## Which of the crystals of space group P-4m2 has the formation energy we need

The question was which of these 11 crystals of space group P-4m2 reaches a formation energy of -3.161 eV/atom, give or take 0.100 eV/atom. I worked through them one by one with MACE-MPA-0+D3(BJ) in MACE.

From earlier calculations, the volume per atom of each candidate is already known:

```
candidate  volume per atom (Å³)
Hf3TiS8                  19.322
NaTiCuN2                 13.827
LaNbO4                   12.436
YNbO4                    11.544
MgZnS2                   20.887
LiInSe2                  25.425
Zr3TiO8                  11.160
RbTiCuN2                 16.472
Zr3HfS8                  20.249
ZrTiO4                   10.771
KTiCuN2                  15.639
```

From what we already know about crystals of space group P-4m2, a higher formation energy usually comes with a larger volume per atom. That guided the next pick.

First up was NaTiCuN2, at -0.582 eV/atom.

That was too high. I tried ZrTiO4 next, with a volume per atom of 10.771 Å³, which is smaller, and found -3.274 eV/atom.

A linear estimate from the two latest results gives a volume per atom near 10.899 Å³. I picked Zr3TiO8, whose volume per atom of 11.160 Å³ is closest, and found -3.405 eV/atom.

With Zr3TiO8 I ended up further from the target, which the rule of thumb didn't predict. Other factors besides volume per atom must matter. I kept going. As the last result was too low, the search moved to a larger volume per atom and took LaNbO4 (12.436 Å³), giving -2.992 eV/atom.

The last two points, on a straight line, suggest a volume per atom of about 11.914 Å³. Among those left, YNbO4 is nearest with 11.544 Å³. It came out at -3.100 eV/atom.

So this one fits, and I did not need to look further.